Among 12 crystals that contain niobium, one with a bulk modulus of 125 GPa, within 8 GPa, was to be found. Candidates were calculated one at a time with PET-OMAD-S in UPET.

From earlier calculations, the following values of mean nearest-neighbour distance are available for the candidates:

```
candidate          mean nearest-neighbour distance (Å)
Nb2PbO6 (P-31m)                                 2.0492
Nb2MoB6 (R-3m)                                  1.9777
TaNbGa6 (C2/m)                                  2.6680
NbNi3 (I4/mmm)                                  2.5411
TaNbP2 (R-3m)                                   2.5089
Nb2VCN2 (I4mm)                                  2.0902
Ta5NbN6 (Pmm2)                                  2.2089
NbAgSi2 (P4/nmm)                                2.6227
ZrNb3CN3 (Amm2)                                 2.1683
NbMoB4 (P6/mmm)                                 1.9817
BaNbS3 (P6_3/mmc)                               2.6579
Ta5NbC3 (P31m)                                  2.1772
```

Earlier results for crystals that contain niobium show that those with a larger mean nearest-neighbour distance mostly have a lower bulk modulus, and this was used to guide the choice of candidates.

For Ta5NbC3, the first candidate, the bulk modulus came out as 223 GPa.

To bring the result down, TaNbP2 was taken next, as its mean nearest-neighbour distance of 2.5089 Å is larger. It gave 187 GPa.

The result exceeded the target, and TaNbGa6, whose mean nearest-neighbour distance was 2.6680 Å, was chosen for its larger mean nearest-neighbour distance. It gave 128 GPa.

This agrees with the target of 125 GPa within the tolerance, and the search was concluded with this crystal. In total, three runs were made.